# Tuning the mean nearest-neighbour distance of GaN (zinc blende) by thickness of a film with (110) faces

This entry seeks the thickness of a film with (110) faces at which GaN (zinc blende) has a mean nearest-neighbour distance of 1.9557 Å. A deviation of 0.0010 Å is accepted. The runs use BLYP in SIESTA. Runs are available only at the following settings: 6.4, 8, 9.6 and 11.2 Å.

At 8 Å the result is 1.9528 Å. This is too low. One run does not show which way to go. A second run at 11.2 Å gives 1.9639 Å. The target falls between the runs at 8 Å and 11.2 Å. The next run is placed at 9.6 Å. The result is 1.9555 Å. The tolerance is met. The search is complete after three runs.

The following table records each run described above, from first to last.

<table>
<tr><th>thickness (Å)</th><th>mean nearest-neighbour distance (Å)</th></tr>
<tr><td>8</td><td>1.9528</td></tr>
<tr><td>11.2</td><td>1.9639</td></tr>
<tr><td>9.6</td><td>1.9555</td></tr>
</table>